## Band gap of Ba2HfTiO6 (Pmm2) as a function of biaxial strain in the (010) plane

At what biaxial strain in the (010) plane does the band gap of Ba2HfTiO6 (Pmm2) reach 2.421 eV, within 0.010 eV? Calculations with PBEsol in VASP answer this. We may pick from -3, -1.5, 0, +1.5 and +3 %. No other setting can be run.

We start at -3 %. The result is 2.111 eV. The first run used the setting at one end of the range. Its result was too low. Only settings on one side remain, so 0 % comes next. It gives 2.346 eV. By a straight line through the last two points, the target lies at about +1.0 %. The run at +1.5 %, the nearest setting, gives 2.391 eV. The linear estimate from the last two runs is +2.5 %. Nearest to that is +3 %, which gives 2.427 eV. That is close enough to 2.421 eV. The search stops after four runs.

The next table collects the runs described above. Their order is the order in which they were made.

| strain (%) | band gap (eV) |
|---|---|
| -3 | 2.111 |
| 0 | 2.346 |
| 1.5 | 2.391 |
| 3 | 2.427 |